This section seeks the biaxial strain in the (001) plane that brings the volume per atom of SnSiO4 (Cmmm) to 9.994 Å³ within 0.010 Å³, using a series of PET-OMAD-S calculations in UPET. The set of settings at which calculations were possible is limited to -0.5, 0, +0.5 and +1 %.

Calculated at -0.5 %, the value is 9.865 Å³. The search has so far produced a value that is too low. As stretching a crystal usually gives it more volume, the next run is made at +0.5 %, which returns 9.998 Å³. The result is therefore within the tolerance, and the search concludes.